## Finding the pressure that gives FeNi (CsCl type) a target volume per atom

At which pressure does the volume per atom of FeNi (CsCl type) reach 11.503 Å³, within 0.020 Å³? We answer this with PBE calculations in GPAW. We can only run the calculation at the following settings: 0, 2.5, 5 and 7.5 GPa.

We begin with 5 GPa, which gives 11.362 Å³.

At this point the value is too low. Recall that pressure lowers the volume per atom. Following this, we move to 2.5 GPa, which gives 11.510 Å³. That is within the tolerance, and the search ends here.